For ZrHf (Cmmm), the pressure giving a density of 10.158 g/cm³ within 0.020 g/cm³ is sought by calculation (PBE, CP2K 2026.2). Runs can be set up at 0, 1.5, 3 and 4.5 GPa. Intermediate settings are not possible.

Initial setting 0 GPa. Result: 9.854 g/cm³.

Current value: too low. Since pressure raises the density, the next setting is 1.5 GPa. Result: 10.012 g/cm³.

Straight-line estimate: 2.9 GPa. Next run at the nearest available setting, 3 GPa. Result 10.165 g/cm³.

That meets the target 10.158 g/cm³ within tolerance. Search stopped after three runs.